Locating a desired effective electron mass among crystals that contain cadmium

Among 14 crystals that contain cadmium, one with an effective electron mass of 0.295 mₑ, within 0.010 mₑ, was searched for by calculating candidates one by one with PBE in FLEUR MaX-R8.1. Values of the band gap from earlier calculations are available for all candidates and are collected in the table below.

```
candidate                   band gap (eV)
RbCdCl3 (cubic perovskite)            1.8
Ga2CdO4 (spinel)                      1.6
Zn2CdTe3 (P3m1)                       0.7
Cd4Te2SeS (Pm)                        0.3
Mg2CdHgSe4 (Pmm2)                     0.9
Cs2CdCl2F2 (I4/mmm)                   3.4
RbScCdN2 (P-4m2)                      0.4
CsCdF3 (cubic perovskite)             3.3
Zn2Cd2SeS3 (P3m1)                     1.1
BeCdSn2P4 (I-4)                       0.7
ZnCdSn2O6 (R3)                        1.1
CdAl2O4 (spinel)                      2.7
LiCdF3 (cubic perovskite)             1.6
CdZnS2 (P3m1)                         1.3
```

Among crystals that contain cadmium, a larger band gap has mostly gone with a larger effective electron mass in earlier results. The search was guided by this relation.

1. The first candidate, RbCdCl3, gives an effective electron mass of 0.246 mₑ.
2. The result falls short of the target. Moving to a larger band gap, we calculated CsCdF3 (3.3 eV) and obtained 0.412 mₑ.
3. Next, CdAl2O4 was chosen for its smaller band gap of 2.7 eV, since the previous value was too high. It yields 0.295 mₑ.

With this result within the tolerance, the crystal meets the target of 0.295 mₑ, and no further candidates were examined.